Si3Ge3N8 (Pm): density as controlled by biaxial strain in the (001) plane

Target: a density of 4.195 g/cm³ ± 0.010 g/cm³ for Si3Ge3N8 (Pm). The setting varied is biaxial strain in the (001) plane, and each run is a PBE calculation in VASP. The available settings are limited to -2.4, -1.2, 0, +1.2 and +2.4 %.

Starting at -2.4 %, the value obtained is 4.364 g/cm³. The value so far is too high. Since stretching a crystal usually lowers its density, the next run used -1.2 %, which gave 4.296 g/cm³. Moving further in the same direction, to 0 %, gives 4.230 g/cm³. On a straight-line estimate the target falls at about +0.6 %, so the next run is at the nearest setting, +1.2 %. It gives 4.167 g/cm³. The search ends without a match. The target of 4.195 g/cm³ lies between the results for 0 % and +1.2 %, which are neighbours among the available settings, yet both are outside the tolerance. +1.2 % comes closest with 4.167 g/cm³. Interpolating linearly gives roughly +0.7 %.

Below is a complete list of the runs described in this section, in chronological order.

| strain (%) | density (g/cm³) |
|---|---|
| -2.4 | 4.364 |
| -1.2 | 4.296 |
| 0 | 4.230 |
| 1.2 | 4.167 |